AlNi (CsCl type): finding the right share of Al replaced by Ge for a target maximum zone-centre vibration frequency

Looking for the share of Al replaced by Ge that puts the maximum zone-centre vibration frequency of AlNi (CsCl type) at 210 cm⁻¹ to within 8 cm⁻¹, using PBEsol calculations in the unnamed code. The available settings are limited to 0, 25, 50, 75 and 100 %, and the answer must be sought among these.

The first run, at 0 %, gives 359 cm⁻¹. Since the first run already used an extreme setting and its value was too high, the search can only move one way. 25 % is next and gives 354 cm⁻¹.

The last step helped but didn't reach the target. Next, 75 %, with 290 cm⁻¹. The last step went the right way but not far enough, so we went on to 100 %. It gives 209 cm⁻¹. This falls within the tolerance of the target, and the search ends after four runs.